The question here is which of 10 crystals of three elements has a minimum direct gap of 1.2 eV, to within 0.2 eV. I calculated the minimum direct gap of the candidates one after another with G0W0@PBE, using VASP 6.6.1. All calculations start from structures that I relaxed previously with PBEsol. The mean atomic mass of each candidate is already known and is listed in the table below.

| candidate | structure | mean atomic mass (u) |
|---|---|---|
| KZnAs | P6_3/mmc | 59.8 |
| Sc2GaN3 | Immm | 33.6 |
| Al2BAs3 | P3m1 | 48.3 |
| Mg2ZnO3 | I4/mmm | 27.0 |
| CaLiSb | P4/nmm | 56.3 |
| ZrTiO4 | I4_1/a | 33.8 |
| Sn2CO6 | C2 | 38.4 |
| Zr3SiO8 | R-3m | 35.8 |
| LiAlC | P6_3/mmc | 15.3 |
| MgZnO2 | Pmm2 | 30.4 |

Earlier results for crystals of three elements show that those with a higher mean atomic mass mostly have a smaller minimum direct gap. I used this trend to guide the choice of candidates. The first candidate was ZrTiO4, for which I obtained a minimum direct gap of 5.1 eV. The value exceeds the target. I therefore chose a candidate with a higher mean atomic mass, namely KZnAs (59.8 u), and obtained 1.1 eV. This crystal is therefore the one I was looking for.